Which of 8 crystals of space group C2 has a minimum optical phonon frequency of 135.60 cm⁻¹, within 3.00 cm⁻¹? To answer this, PET-OMat-S calculations are run in UPET on one candidate after another. For each candidate, the bulk modulus is already known from earlier calculations. These values are listed below.

\begin{tabular}{lr}
\hline
candidate & bulk modulus (GPa) \\
\hline
W2MoSi4Ge2 & 191.40 \\
AlGa2In3As6 & 53.48 \\
AlGa2In3P6 & 68.30 \\
ZrTi2VSi6Ge2 & 133.78 \\
ZrTiSi3Ge & 120.71 \\
AlGa2In3Sb6 & 40.30 \\
Si3Pb2C5 & 154.41 \\
Al8Ag2PtRu & 105.69 \\
\hline
\end{tabular}

For crystals of space group C2, it is known from earlier results that the bulk modulus and the minimum optical phonon frequency mostly rise together: those with a higher bulk modulus tend to have a higher minimum optical phonon frequency. This served as a guide in choosing. As a starting point, AlGa2In3Sb6 is calculated, giving a minimum optical phonon frequency of 42.71 cm⁻¹. This is too low, so a crystal with a higher bulk modulus is tried next: ZrTi2VSi6Ge2, whose bulk modulus is 133.78 GPa. It gives 138.25 cm⁻¹. Since this lies within the tolerance, the crystal in question is the one sought, and the search stops after two runs.